**Search over biaxial strain in the (100) plane for a target density in SiO2 (rutile)**

We have been determining, by calculation with non-SCC DFTB in DFTB+, which biaxial strain in the (100) plane gives SiO2 (rutile) a density of 4.38 g/cm³ to within 0.01 g/cm³. The calculations could only be carried out at -1.6, -0.8, 0, +0.8 and +1.6 %, so the answer has to be read from these settings.

A first run at 0 % yielded 4.45 g/cm³. The value obtained so far was too high, and since stretching a crystal usually lowers its density, the search moved to +0.8 %, which gave 4.41 g/cm³. From a linear estimate based on the last two runs we expected the target at about +1.40 %, so we ran at +1.6 %, the closest setting available, and obtained 4.38 g/cm³. That is close enough to the target of 4.38 g/cm³, and no further runs were needed.